## Searching crystals of space group P3m1 for a target shear modulus

The question is which of 13 crystals of space group P3m1 reaches a shear modulus of 29 GPa, within 5 GPa. I compute the candidates one by one with PET-MAD-S 1.6 in UPET 0.3.1. The mean nearest-neighbour distance of each candidate is known from earlier calculations and is listed below.

| candidate | mean nearest-neighbour distance (Å) |
|---|---|
| Ge8Sn4Te8SeS3 | 2.789 |
| Cd2AsCl | 2.606 |
| ZrV5CN5 | 2.065 |
| InCuAgAu | 2.744 |
| Zr2Ta | 2.912 |
| MgZnSe2 | 2.487 |
| ZrMoCS | 2.320 |
| Zn4Te2SeS | 2.473 |
| Al3In3Sb5P | 2.669 |
| TiAl2Cu | 2.652 |
| Nb3Al2WC2 | 2.322 |
| MgZnPbS3 | 2.655 |
| CdCuS2 | 2.353 |

In earlier results for crystals of space group P3m1, the shear modulus mostly falls as the mean nearest-neighbour distance rises, so a larger mean nearest-neighbour distance points to a lower shear modulus. I picked candidates on that basis.

1. I start with InCuAgAu, whose shear modulus comes out at 20 GPa.
2. To bring the value up, I pick Al3In3Sb5P, with a smaller mean nearest-neighbour distance (2.669 Å), and get 24 GPa.

With this result, the search is complete. This is the crystal I was after.